I searched for the biaxial strain in the (0001) plane at which the calculated volume per atom of MgZn2CdO4 (P3m1) equals 13.438 Å³ within 0.020 Å³. All runs used MACE-MPA-0 in MACE. I could run the calculations only at the following settings: -1.5, -0.75, 0, +0.75 and +1.5 %.

A first run at 0 % resulted in 13.398 Å³. The last result was too low, and because stretching a crystal usually gives it more volume, the following run used +0.75 %. It returned 13.499 Å³. This search found no suitable setting. For the neighbouring settings 0 % and +0.75 %, the results lie on either side of 13.438 Å³, each outside the tolerance. I take 0 %, at 13.398 Å³, as the closest, and linear interpolation suggests about +0.30 %.